# Candidates among crystals of space group R-3c for a specified minimum direct gap

Using HSE06 in the unnamed code, I calculate the minimum direct gap of one candidate at a time, looking among 8 crystals of space group R-3c for a value of 2.37 eV within 0.10 eV.

Earlier calculations give the formation energy of each candidate:

| candidate | formation energy (eV/atom) |
|---|---|
| LuGaO3 | −2.72 |
| ScGaO3 | −2.66 |
| Mg3N2 | −0.73 |
| TeO3 | −0.78 |
| LaGaO3 | −2.80 |
| In2O3 | −1.61 |
| In2S3 | −0.65 |
| YGaO3 | −2.78 |

For crystals of space group R-3c, earlier results show formation energy and minimum direct gap mostly moving in opposite directions: a higher formation energy usually means a smaller minimum direct gap. I pick candidates accordingly. First, LaGaO3: 5.63 eV. Too high. I pick TeO3, with a higher formation energy of −0.78 eV/atom, and get 3.01 eV. That is too high, so I turn to a crystal with a higher formation energy: In2S3, at −0.65 eV/atom. It gives 1.69 eV. The linear estimate from the last two runs is a formation energy near −0.72 eV/atom. The closest remaining candidate is Mg3N2, at −0.73 eV/atom. It gives 2.34 eV. It matches the target of 2.37 eV, and I stop after four runs.